Sought here is the biaxial strain in its plane that gives WTeSe (single layer) a maximum zone-centre phonon frequency without LO shift of 277.7 cm⁻¹ within 0.5 cm⁻¹. The values come from PBEsol in VASP 6.6.1. At settings other than -2, -1, 0, +1 and +2 %, no runs can be done.

At 0 %, the first run gives 283.0 cm⁻¹.

Since the value is too high and a single run cannot tell the direction, +1 % is tried next, giving 280.4 cm⁻¹.

Drawing a straight line through the last two points puts the target near +2.0 %, so +2 % comes next and gives 277.5 cm⁻¹.

This falls within the tolerance, so the search for 277.7 cm⁻¹ ends with three runs.

Below, the runs appear in the sequence in which they were carried out.

| strain (%) | max. phonon at Γ, no LO shift (cm⁻¹) |
|---|---|
| 0 | 283.0 |
| 1 | 280.4 |
| 2 | 277.5 |